The aim is to determine the pressure for which TaNbN2 (Pmm2) attains a volume per atom of 10.467 Å³, within a tolerance of 0.009 Å³. The calculations are carried out in Quantum ESPRESSO with PBEsol. Calculations are available only at the following settings: 0, 1.5, 3 and 6 GPa.

The search begins at 0 GPa, where the result is 10.637 Å³. So far the result is too high. It is known that pressure lowers the volume per atom. The search therefore moves to 3 GPa, which yields 10.548 Å³. Linear estimation from the two latest results suggests a setting of about 5.7 GPa. The nearest one available, 6 GPa, returns 10.462 Å³. With this result inside the tolerance, the search is complete after three runs.